Which biaxial strain in the (100) plane gives AlWO4 (C2/m) a minimum direct gap of 2.384 eV, within 0.004 eV? Runs with HSE06 in VASP 6.6.1 settle the question. Calculations are available only at the following settings: 0, +1, +2 and +3 %.

Starting at 0 %, the value comes out as 2.415 eV. Because the first setting lay at the limit of the range and the value came out too high, only one side is left to search. The run at +2 % gives 2.354 eV. By a linear estimate, the target lies at about +1.0 %. The next run uses the nearest available setting, +1 %, and gives 2.382 eV. This is within the tolerance, which ends the search after three runs.